# Identification of a crystal with a given mean nearest-neighbour distance from among crystals that contain indium

From 12 crystals that contain indium, a crystal is to be identified whose mean nearest-neighbour distance is 1.913 Å, within 0.020 Å. The mean nearest-neighbour distance is obtained one candidate at a time from PBEsol calculations in VASP. For each candidate, the already known mean atomic mass is listed below.

```
candidate       structure  mean atomic mass (u)
InCu2               P-3m1                 80.64
Ga4InSb3P2            R3m                 82.09
Al3GaIn4N8           P3m1                 45.13
InBiO3               Pnma                 74.36
YSc3In3N7             R3m                 47.59
InCu3O2              Cmme                 56.24
MgInB2C2             Pmm2                 30.79
ScGaIn2N4            R-3m                 50.04
GaInCdSe4             I-4                 87.55
Al3In3SbAs3P2        P31m                 69.49
Al5In3Sb3As2P3         Pm                 67.96
InBP2                P3m1                 46.89
```

Earlier results for crystals that contain indium show that those with a higher mean atomic mass mostly have a larger mean nearest-neighbour distance. This guides the choice of candidates.

The first crystal calculated is InCu2, with a result of 2.577 Å.

The value is too high. Taking MgInB2C2 next, whose mean atomic mass is 30.79 u and thus lower, gives 1.909 Å.

As this agrees with the target value of 1.913 Å within the tolerance, this crystal is the one sought.